# The maximum zone-centre phonon frequency without LO shift of Zr2SN2 (P6_3/mmc) as a function of strain along [1-100] under uniaxial stress

The search concerns Zr2SN2 (P6_3/mmc) and asks which strain along [1-100] under uniaxial stress brings its maximum zone-centre phonon frequency without LO shift to 637.5 cm⁻¹, within 0.5 cm⁻¹. The answer is obtained from LDA calculations in the unnamed plane-wave code. Calculations are available only at -3, -1.5, 0, +1.5 and +3 %.

The first run, at 0 %, gives 642.4 cm⁻¹. This is above the target. As a single run does not show which direction to take, a second run is made at −3 %. It gives 637.6 cm⁻¹. This satisfies the tolerance. The search therefore ends, having required two runs in total.